## Finding the share of Fe replaced by Al for a target distance to the site's neighbours in Fe3Ge2 (P-6m2)

The goal is the share of Fe replaced by Al at which Fe3Ge2 (P-6m2) has a distance to the site's neighbours of 2.5512 Å, to within 0.0040 Å. Runs use MACE-MPA-0 in MACE. The calculations can be run at 0, 5.56, 11.11 and 16.67 % and at no other settings.

The first run, at 0 %, gives 2.5101 Å. 5.56 % is tried next and gives 2.5495 Å. It was the only direction left, because the first run used an extreme setting and its value was too low. This matches the target of 2.5512 Å within tolerance. The search stops after two runs.